**Which crystal to pick among crystals that contain nitrogen for a target density**

Using PBE in VASP 6.6.1, the density was calculated for one candidate at a time, to find which of 11 crystals that contain nitrogen reaches 4.81 g/cm³, within 0.20 g/cm³. Below are the candidates with their mean atomic mass, a property known in advance.

```
candidate         mean atomic mass (u)
Hf3AlN4 (Cmmm)                   77.31
BBi4N3 (Pm-3m)                  111.09
Ga2InN3 (P-3m1)                  49.38
BN (P4_322)                      12.41
Zn2Sn5N (P-4m2)                  92.29
ZrTa2N4 (P4/mmm)                 72.74
CaGe2N3 (I4/mmm)                 37.89
Ge3N (P-4m2)                     57.97
In2AsN (P-4m2)                   79.64
Zn2GeN3 (Cmmm)                   40.90
GdN (wurtzite)                   85.63
```

Earlier results for crystals that contain nitrogen show that those with a higher mean atomic mass mostly have a higher density. This guides the choice of the next candidate. The search begins with BN, which gives 3.17 g/cm³. Too low, so we looked for a higher mean atomic mass. The choice is CaGe2N3, whose mean atomic mass is 37.89 u, and the result is 4.94 g/cm³. With 4.94 g/cm³, CaGe2N3 lies within tolerance, so the search ends after two runs.